This section describes how I searched 12 crystals of space group R-3m for a bulk modulus of 37 GPa (within 9 GPa), computing the bulk modulus for each candidate in turn with PBE in the unnamed plane-wave code.

The mean nearest-neighbour distance of each candidate is known from earlier calculations and is listed below.

```
candidate,mean nearest-neighbour distance (Å)
MgGa2P2,2.496
Zr3Ta2C5,2.284
Nb5C2N3,2.206
CdPbSe2,2.960
Sn2Se3S,2.694
CuAg3O2,1.965
Al4NiAg3,2.745
Sc2CN,2.281
Al4CoAg,2.438
MgGa2As2,2.581
Ni3SnPbS2,2.366
MgGa2Sb2,2.710
```

Among crystals of space group R-3m, a larger mean nearest-neighbour distance has mostly gone with a lower bulk modulus in earlier results, and I chose candidates accordingly.

The bulk modulus of MgGa2As2, the first candidate, is 56 GPa.

The value is above the target. Moving to a larger mean nearest-neighbour distance, I calculated Sn2Se3S, whose mean nearest-neighbour distance is 2.694 Å, and found 32 GPa.

The search therefore ends here, with this crystal as the one sought.